For SiGe3 (C2/m), we look for the strain along [100] under uniaxial stress that gives a band gap of 0.241 eV within 0.010 eV. Each run is a calculation with PBEsol in GPAW. Only the settings 0, +0.5, +1 and +1.5 % can be used in the calculations.

The run at 0 % serves as a starting point and gives 0.346 eV. An initial value above the target, obtained at the limit of the range, left settings on only one side to try. Next was +0.5 %: 0.317 eV. A straight line through the last two runs reaches the target at about +1.81 %. The nearest available setting is +1.5 %, which gives 0.222 eV. As the target lies between the values found at +0.5 % and +1.5 %, the next calculation uses +1 %. It gives 0.271 eV. The settings +1 % and +1.5 % are neighbours, and the target of 0.241 eV lies between their results, but neither result is within the tolerance. The closer of the two is +1.5 %, with 0.222 eV. A straight line between the two results reaches the target at about +1.31 %.